The question here is at which biaxial strain in the (0001) plane the mean nearest-neighbour distance of MnGaPt (P6_3/mmc) reaches 2.545 Å, within 0.001 Å. We answer it with optB86b-vdW calculations in VASP. Runs can be done at -2.4, -1.6, -0.8 and 0 %, but not at any setting in between or beyond.

A first calculation at 0 % yields 2.560 Å. The value we have is too high, and we know that stretching a crystal usually moves its atoms apart. That points us to -0.8 %. This run gives 2.552 Å.

A linear estimate from the last two runs points to about -1.50 %. We use -1.6 %, the nearest setting we can run, and obtain 2.546 Å. This result is close enough, so no further runs are needed.